For Au (fcc), at which biaxial strain in the (111) plane does the volume per atom come to 17.697 Å³ within 0.010 Å³? This is settled by r2SCAN calculations in VASP. We can run at -1.5, -0.75, 0, +0.75 and +1.5 % and at no other settings.

At 0 % the calculation returns 17.571 Å³. +0.75 % was chosen next because stretching a crystal usually gives it more volume and the last value was too low. It comes out at 17.598 Å³.

The change was in the right direction but too small, so +1.5 %, further along, is tried next. It gives 17.691 Å³. That is near enough to 17.697 Å³. Search finished after three runs.